# On the choice of pressure that gives Rb2S (antifluorite) a desired lattice parameter a

For Rb2S (antifluorite), the aim is to find the pressure at which the lattice parameter a comes to 7.4729 Å within 0.0300 Å. Calculations with PET-MAD-S 1.6+D3(BJ), carried out in UPET 0.3.1, settle the matter. It should be kept in mind that the available settings are restricted to 0, 2, 4 and 6 GPa, and no calculation can be performed between or beyond them.

Starting at 0 GPa, one obtains 7.6945 Å. It is known that pressure usually shortens the lattice parameters. With the current value too high, this fixes the side on which the search must continue, and the run with 2 GPa returned 7.4746 Å. With this value inside the tolerance, the search comes to an end.